Searching among crystals that contain phosphorus for a chosen band gap

We want a crystal with a band gap of 2.9 eV, to within 0.1 eV, from a list of 11 crystals that contain phosphorus. The calculations, with B3LYP in Quantum ESPRESSO, go one candidate at a time. The atomic positions and cell shapes come from an earlier relaxation with PBEsol, a different method from the one used for the values themselves.

The mean atomic mass needs no new calculation, since it is known for every candidate. Here it is.

```
candidate     structure  mean atomic mass (u)
LiZnP      half-Heusler                    34
LiMgP      half-Heusler                    21
K4ZnP2             R-3m                    41
B2PN                R3m                    17
Li8PH2N             I-4                     9
Rb4ZnP2            R-3m                    67
CdHgPBr            Pmm2                   106
Rb2K2ZnP2           R3m                    54
B4PN3             P-43m                    15
LiCdP      half-Heusler                    50
BP          zinc blende                    21
```

Previous results for crystals that contain phosphorus point to a pattern. Those with a higher mean atomic mass tend to have a smaller band gap, and this pattern steers the search.

Starting with B2PN, we find a band gap of 1.8 eV. To bring the value up toward the target, we take Li8PH2N, with a lower mean atomic mass of 9 u. Its result is 2.9 eV. The target of 2.9 eV has now been reached closely enough, and this crystal ends the search after two runs.